Finding the shear strain between [001] and [010] that gives Y2BiSbO7 (Imma) a chosen band gap

This section looks for the shear strain between [001] and [010] at which Y2BiSbO7 (Imma) has a band gap of 2.69 eV. A deviation of 0.01 eV is allowed. The calculations use PBE in VASP 6.6.1. We were limited to runs at 0, +1.8, +3.6 and +5.4 %.

A first run is made at 0 %. It gives 2.76 eV. A value above the target at the end of the range leaves only one direction open. The run with +3.6 % comes next and gives 2.70 eV. This value is close enough to 2.69 eV. No further runs are needed.